# Finding the thickness of a hydrogen-capped film with (11-20) faces at which SiC (wurtzite) reaches a set ionisation energy

At which thickness of a hydrogen-capped film with (11-20) faces does the ionisation energy of SiC (wurtzite) reach 5.02 eV, within 0.01 eV? PBEsol calculations in GPAW answer this. Only the settings 6.2, 7.7, 9.2 and 10.8 Å can be computed.

A first calculation at 6.2 Å returns 5.28 eV. An extreme setting was tried first and returned a value above the target. The search continues on the one side left, with 9.2 Å, which gives 5.07 eV. The direction was right, the step too small. At 10.8 Å, further along, the value is 5.02 eV. This matches the target within the tolerance. The search ends here, after three runs.